Which of these 9 crystals of space group C2/m that contain oxygen has a minimum direct gap of 4.87 eV, within 0.20 eV? I calculate the minimum direct gap one candidate at a time, with PBE in CP2K. From previous calculations, the candidates have the following formation energies:

```
candidate,formation energy (eV/atom)
InCu7O4,-0.3849
YAlSi2O7,-2.9750
Ba2SnPbO6,-1.8609
LuAlSi2O7,-2.9573
MgGeO2,-1.6163
HfCdCu2O4,-1.7087
Ca2SnPbO6,-1.8867
Sr2SnPbO6,-1.8833
TiSiSn2O8,-2.0246
```

Earlier results for crystals of space group C2/m that contain oxygen show that those with a higher formation energy mostly have a smaller minimum direct gap. I use this to choose candidates.

I begin with Ba2SnPbO6 and get a minimum direct gap of 0.36 eV.

That is below the target. Next is YAlSi2O7, with a lower formation energy of −2.9750 eV/atom. Result: 4.83 eV.

This crystal fits, which ends the search.